This section describes a search for the pressure that brings the volume per atom of FeCu3Si4 (R3) to 12.06 Å³, within a tolerance of 0.03 Å³. All runs used PBE in VASP. The setting can take only the values 0, 2.5, 5 and 7.5 GPa, and no other values were available for the calculations.

A first run at 7.5 GPa gives 11.90 Å³.

At this point the value is too low. It is known that pressure lowers the volume per atom. Following this, we chose 2.5 GPa, which gives 12.26 Å³.

The linear estimate based on the last two runs is about 5.3 GPa. At 5 GPa, the nearest setting available, the result is 12.07 Å³.

This is within the tolerance, so the search is complete.